Among 10 crystals of space group Cm, the one with a mean nearest-neighbour distance of 2.021 Å, within 0.020 Å, was sought by calculating one candidate after another with PBEsol in VASP.

The mean atomic mass, already known for each candidate, is listed in the following table.

```
candidate    mean atomic mass (u)
ZnCd3TeSe2S                 90.03
TaNbW2S7O                   73.50
TaSi3Ge2C2                  54.31
GaIn4Sb3P2                  95.62
AlGa6SbAs6                  72.62
Hf2Ti2NbN5                  61.57
LaBi3O8                     74.49
La3Al3N2O6                  44.41
CaAlTlN2                    59.89
La2ScAlO6                   44.58
```

Earlier results for crystals of space group Cm show that those with a higher mean atomic mass mostly have a larger mean nearest-neighbour distance, and this guided the choice of candidates. The first calculation, for AlGa6SbAs6, gives a mean nearest-neighbour distance of 2.465 Å. Being too high, the result leads to La3Al3N2O6, a candidate with a lower mean atomic mass of 44.41 u. Its calculation gives 1.914 Å. From a straight line through the last two results, the target should lie at a mean atomic mass of about 49.89 u. Among the remaining crystals, TaSi3Ge2C2, at 54.31 u, is closest and gives 2.059 Å. The value is too high, which points to a crystal with a lower mean atomic mass, and La2ScAlO6, whose mean atomic mass is 44.58 u, yields 2.021 Å. That matches 2.021 Å within the tolerance, so this crystal is the one being looked for.